# The biaxial strain in the (100) plane that gives W3MoSi6Ge2 (C2/m) a chosen density

At which biaxial strain in the (100) plane does the density of W3MoSi6Ge2 (C2/m) reach 9.876 g/cm³? A deviation of 0.020 g/cm³ is allowed. The runs use PET-OMat-S in UPET 0.3.1. The settings at which a calculation may be performed are restricted to -3, -2, -1 and 0 %.

The first result is 9.453 g/cm³. It comes from the run at 0 %.
So far the result was too low. It is known that stretching a crystal usually lowers its density. That pointed to −1 % as the next setting. The run gave 9.595 g/cm³.
A linear estimate from the last two runs points to about −3.0 %. The run at −3 % is the nearest possible. Its value is 9.887 g/cm³.
The target is met within the tolerance. That ends the search after three runs.